Finding the pressure that gives CF4 (C2/c) a target minimum direct gap

Runs with DD-r2SCANH in the unnamed code are to find the pressure at which the minimum direct gap of CF4 (C2/c) is 17.517 eV, within 0.010 eV. Structures were relaxed beforehand with HSE06+D3. Only 0, 1, 2, 3 and 4 GPa are available as settings.

At 0 GPa the result is 17.322 eV. Value too low at the extreme setting of the first run. That leaves settings on one side only. Next: 2 GPa, giving 17.398 eV.

A straight line through the last two results points to about 5.1 GPa. 4 GPa is the nearest setting and gives 17.513 eV. This is within tolerance, and the search ends after three runs.